## Searching crystals that contain nitrogen for a given product of resistivity and mean free path

Of 11 crystals that contain nitrogen, one is sought whose product of resistivity and mean free path is 18.414 ×10⁻¹⁶ Ω m², within 0.400 ×10⁻¹⁶ Ω m². Runs use r2SCAN in VASP 6.6.1, one candidate after another. The volume per atom of every candidate is already known from earlier calculations. The values are these.

| candidate | structure | volume per atom (Å³) |
|---|---|---|
| Mo2N | rutile | 12.4 |
| AlBPN | Pmm2 | 11.1 |
| ZrHf2N | Cmmm | 17.6 |
| AlWCN | P3m1 | 11.8 |
| ZrHf2CN2 | Imm2 | 12.0 |
| ZrHfTiN3 | P3m1 | 11.1 |
| TaRuN | P4/nmm | 12.0 |
| ZrHf2CN2 | P3m1 | 12.0 |
| Ti2MoCN2 | I4mm | 9.9 |
| CsN2 | I4/mmm | 25.8 |
| ZrNb2CN2 | Imm2 | 11.4 |

For crystals that contain nitrogen, earlier results link a larger volume per atom with a larger product of resistivity and mean free path in most cases. That trend steers the choice of candidate.

First candidate: ZrHfTiN3. It gives 8.221 ×10⁻¹⁶ Ω m². That is too low, so next comes a crystal with a larger volume per atom: ZrHf2N, at 17.6 Å³. It gives 18.168 ×10⁻¹⁶ Ω m². This is the crystal in question, and the search ends.